Among 11 crystals that contain tungsten, a crystal with a formation energy of -1.850 eV/atom ± 0.100 eV/atom is sought. Candidates are calculated one after another using VASP 6.6.1 at the PBEsol level. Values of volume per atom from earlier calculations are given for all candidates in the following table.

| candidate | volume per atom (Å³) |
|---|---|
| TiAlW4 (Cmme) | 15.5 |
| ZrAg2WO6 (R-3) | 12.2 |
| HfTi2WO8 (Imm2) | 11.1 |
| Mg3Zn3W2N8 (Pm) | 12.5 |
| CoWPb2O6 (Fm-3m) | 12.4 |
| TaNbW2 (Cmm2) | 16.5 |
| VWO5 (I4mm) | 16.5 |
| Ta2WMo3 (P4/mmm) | 16.1 |
| HfTiW2O8 (Cmmm) | 11.3 |
| WMoSi3Ge (Pm) | 13.7 |
| WSnS4 (P-4m2) | 20.1 |

In earlier results for crystals that contain tungsten, the volume per atom and the formation energy mostly rise together: a larger volume per atom goes with a higher formation energy. This trend is used in selecting the next candidate. A first calculation for WMoSi3Ge gave a formation energy of -0.416 eV/atom. Since the value was above the target, HfTi2WO8 was tried next, with a smaller volume per atom of 11.1 Å³. The result was -2.918 eV/atom. A straight line through the last two results put the target at a volume per atom of about 12.2 Å³. Of the remaining candidates, ZrAg2WO6 came nearest (12.2 Å³) and gave -1.915 eV/atom. This is within the tolerance of the target, so this crystal is the one sought, and the search was ended after three runs.